# Finding the strain along [1-100] under uniaxial stress at which Co2NiIr (P3m1) reaches a set volume per atom

This search concerns Co2NiIr (P3m1): which strain along [1-100] under uniaxial stress gives a volume per atom of 12.065 Å³, within 0.004 Å³? Each run is a PET-OMat-S calculation in UPET. Only the settings -0.5, 0, +0.5 and +1 % are available, so the search is limited to these values.

Run one is at +1 %. It gives 12.120 Å³. Our value is too high, and stretching a crystal usually gives it more volume. The search therefore moves to +0.5 %, where we get 12.093 Å³. The linear estimate from the last two runs puts the target near -0.02 %. We run at 0 %, the closest setting available, and get 12.065 Å³. The result matches the target within the tolerance, so we stop here.